This study searches for the pressure that brings the mean nearest-neighbour distance of ScAlO3 (I4/mcm) to 1.9019 Å, to within 0.0010 Å, using rigid-ion Morse calculations in LAMMPS. Runs can be performed at 0, 3, 6 and 12 GPa, and at no settings in between.

Starting from 0 GPa, the first result is 1.9177 Å. At this point the result is too high. It is known that pressure usually brings the atoms closer together. This points the search toward 6 GPa, where the value is 1.9025 Å. Since this falls within the tolerance, the search is finished.